This search asks which of 12 crystals that contain bismuth has a Young's modulus of 28.64 GPa to within 5.00 GPa. Candidates are calculated one by one with LDA, using VASP.

From earlier calculations, the candidates have the following formation energies.

```json
[
  {"candidate": "TiBiO3", "structure": "cubic perovskite", "formation energy (eV/atom)": -2.38},
  {"candidate": "Bi2SeO2", "structure": "I4/mmm", "formation energy (eV/atom)": -1.22},
  {"candidate": "LaScAlBiO6", "structure": "R3", "formation energy (eV/atom)": -3.22},
  {"candidate": "Li2NbBiO6", "structure": "R3", "formation energy (eV/atom)": -2.17},
  {"candidate": "HfRhBi", "structure": "half-Heusler", "formation energy (eV/atom)": -0.67},
  {"candidate": "Ba2AgAuBi2", "structure": "P-6m2", "formation energy (eV/atom)": -0.75},
  {"candidate": "BiSb", "structure": "R3m", "formation energy (eV/atom)": -0.01},
  {"candidate": "K2SnBiAsS6", "structure": "P3", "formation energy (eV/atom)": -0.72},
  {"candidate": "BiPS4", "structure": "I-4", "formation energy (eV/atom)": -0.31},
  {"candidate": "AgBiF4", "structure": "R-3m", "formation energy (eV/atom)": -2.05},
  {"candidate": "ScAlBi2O6", "structure": "R3", "formation energy (eV/atom)": -2.62},
  {"candidate": "LiBiF4", "structure": "R-3m", "formation energy (eV/atom)": -2.67}
]
```

In earlier results for crystals that contain bismuth, a higher formation energy usually came with a lower Young's modulus. The search makes use of this. For ScAlBi2O6, the first candidate, the Young's modulus is 176.40 GPa. Too high, so we pick a higher formation energy. For BiPS4, with −0.31 eV/atom, we get 26.51 GPa. So this is the crystal that matches the target of 28.64 GPa, and the search ends.